The task is to find the biaxial strain in the (001) plane at which GeSnO4 (Cmmm) has a maximum zone-centre phonon frequency without LO shift of 897 cm⁻¹, within 5 cm⁻¹. I use rigid-ion Morse in LAMMPS 22 Jul 2025 for the calculations. I can only run the calculations at -2, -1, 0, +1 and +2 %, so the answer must be picked from these settings.

My first run, at 0 %, gives 917 cm⁻¹. I am above the target and do not yet know in which direction to go. At +2 % I get 872 cm⁻¹.

According to a linear estimate from the last two runs, about +0.9 % should hit the target. The nearest available choice is +1 %. It yields 894 cm⁻¹. This meets the target of 897 cm⁻¹ within the tolerance, and the search stops.